To identify which of 17 crystals of four elements reaches an effective hole mass of 1.36 mₑ, within 0.09 mₑ, the candidates are calculated in turn with PBEsol in VASP 6.6.1.

Values of the band gap, obtained in earlier calculations, are given for each candidate in the following table.

```
candidate    structure  band gap (eV)
Al3CuP2S2        P-4m2            1.2
KNa2LiO2          I4mm            1.7
SrCaMg2O8          P-1            2.9
BaSr3Sb2O         I4mm            0.7
Ga2B2PN3          Amm2            0.5
Mg5TeSeS3          R3m            1.1
SrAl2SnO6        I-42m            0.9
GaInSeS         Pmn2_1            0.9
TaBi2SbO8         P2/c            2.4
Li2HgSiSe4        Aem2            1.7
SiGe2SnO8           C2            2.9
Zn10Te3SeS6         P1            1.5
Al2In2SbAs3       Fmm2            0.4
Ca4BiAsO          Cmcm            0.9
SiGe2SnO8           Pm            1.7
Li4PbSe2I2      P4/mmm            0.8
K2CdPbCl6       P4/mmm            0.8
```

For crystals of four elements, a larger band gap has mostly been found together with a larger effective hole mass. The next candidate is chosen on this basis.

The search starts with Li2HgSiSe4, giving 0.90 mₑ.

Too low a value is obtained, so the search moves to a larger band gap. For TaBi2SbO8, with 2.4 eV, the result is 0.99 mₑ.

As the value is too low, SrCaMg2O8 is calculated next, its band gap being larger at 2.9 eV. The result is 1.35 mₑ.

The target is met by this crystal, so no further candidates are examined.